The aim here is to find the pressure at which GeTe (R3m) has a change in volume per atom of −5.7 %, give or take 0.2 %, using calculations with SCAN in GPAW. The calculations can only be run at a fixed set of settings, however: 1, 2, 3 and 4 GPa.

Starting at 1 GPa, we obtain −2.2 %.
The search began at an extreme setting, and the result came out too high. That leaves settings on one side only. Trying 3 GPa next gives −5.7 %.
The result is within the tolerance, so the search finishes after two runs.